Using r2SCAN in the unnamed code, I looked for the biaxial strain in the (001) plane at which the density of NiF2 (rutile) equals 4.943 g/cm³ to within 0.009 g/cm³. Only the following settings could be computed: -1.6, -0.8, 0, +0.8 and +1.6 %.

I started at 0 % and got 4.854 g/cm³. So far the value was too low. It is well established that stretching a crystal usually lowers its density, so the next setting to try was -0.8 %, and it gave 4.898 g/cm³. Drawing a straight line through the last two results, I expect the target near -1.62 %. I ran the closest available setting, -1.6 %, and got 4.942 g/cm³. Since this is within the tolerance, there was no need for another run.